At which thickness of a film with (11-20) faces does the mean nearest-neighbour distance of GaCuO2 (R-3m) come to 1.8628 Å, within 0.0010 Å? We answer this with r2SCAN calculations in the unnamed plane-wave code. The workflow supports runs at 4.5, 5.9, 7.4 and 8.9 Å and at no other settings.

Our first run is at 7.4 Å and gives 1.8591 Å.

We are below the target but do not yet know which way to go, so we also run at 4.5 Å. That gives 1.8373 Å.

This went in the wrong direction, so we switch to 8.9 Å on the other side, which gives 1.8625 Å.

With that, the result is within the tolerance and the search is done.